We are looking for a crystal among 11 crystals of space group P-3m1 whose shear modulus is 196.83 GPa, to within 5.00 GPa. Each candidate is calculated with PBE in the unnamed plane-wave code, one after the other. Below are the values of mean nearest-neighbour distance for all candidates, as obtained in earlier calculations.

```
candidate	mean nearest-neighbour distance (Å)
Rb2LiAu3	3.123
Cd2PbSe2S	2.869
Ti3Al2W3C4	2.231
Mn3CdTe4	2.893
Mg2SnSe3	2.819
GaIn2SbAs2	2.833
Zn2PbSe2S	2.728
Hg2PbSe2S	2.893
BaCaGa4P4	2.587
BaSrSi4	2.706
TiTaN2	2.183
```

For crystals of space group P-3m1, previous results suggest that the mean nearest-neighbour distance and the shear modulus tend to move in opposite directions: a larger mean nearest-neighbour distance mostly means a lower shear modulus. The search makes use of this.

The first candidate is Mn3CdTe4, and its shear modulus comes out as 13.97 GPa. Since the value is too low, we picked TiTaN2, which has a smaller mean nearest-neighbour distance of 2.183 Å. The result is 198.79 GPa. The result lies close enough to 196.83 GPa, which makes this crystal the one we wanted. The search ended after two runs.